The question is at which shear strain between [001] and [110] the mean nearest-neighbour distance of Ti2AlCu (P4/mmm) reaches 2.6549 Å, within 0.0040 Å. We answer it with r2SCAN calculations in VASP. The settings we can actually compute are 0, +1.8, +3.6 and +5.4 %, and no others.

Starting from 0 %, we obtain 2.7328 Å. The first run used an end of the available range and gave a value above the target. Only settings on one side remain, so +1.8 % is run next. It gives 2.7095 Å. A linear estimate through the last two runs points to about +6.0 %. We run the nearest setting, +5.4 %, and obtain 2.6575 Å. The result matches 2.6549 Å within the tolerance, which ends the search after three runs.